The aim was to identify the pressure at which HfTi2NbN4 (P2/m) has a change in volume per atom of −2.47 %, within 0.20 %. To this end, PBEsol calculations were carried out with VASP 6.6.1. No runs are possible at settings other than 4, 8, 12 and 16 GPa.

A value of −4.71 % resulted from the initial run at 16 GPa. The first run was performed at an end of the range of settings and fell short of the target. The remaining candidates therefore lay on one side only, and the calculation was repeated with 8 GPa, giving −2.50 %. With this value, the target is reproduced within the tolerance, and the search was terminated.